### Memo: which of the crystals that contain rhodium meets the wanted basal-plane thermal expansion coefficient at 300 K

I want to find which of the 10 crystals that contain rhodium reaches a basal-plane thermal expansion coefficient at 300 K of 13.32 ×10⁻⁶/K, within 0.30 ×10⁻⁶/K. To answer this I calculate one candidate at a time with PBEsol in VASP.

For each candidate, the bulk modulus is known from earlier calculations:

```
candidate  structure  bulk modulus (GPa)
NiRh3          P-6m2                 274
RhTe       NiAs type                 146
AlRh       NiAs type                 189
Al3Rh          P-6m2                 111
NbRh          P4/mmm                 245
LiRhO2          R-3m                 132
Al3PtRhRu       P4mm                 214
RhRu           P-3m1                 319
TiAlRhRu        P4mm                 222
RhBi       NiAs type                 132
```

Earlier results for crystals that contain rhodium show that those with a higher bulk modulus mostly have a smaller basal-plane thermal expansion coefficient at 300 K. This relation guides the choice among the candidates.

Starting with Al3PtRhRu, I obtain a basal-plane thermal expansion coefficient at 300 K of 10.22 ×10⁻⁶/K. Since the result is below the target, I picked a crystal with a lower bulk modulus: RhTe, at 146 GPa. It gives 14.45 ×10⁻⁶/K. The value lies above the target, which points to a higher bulk modulus. The next candidate is AlRh, with 189 GPa, and it yields 13.21 ×10⁻⁶/K. This crystal meets the criterion, so I stopped after three runs.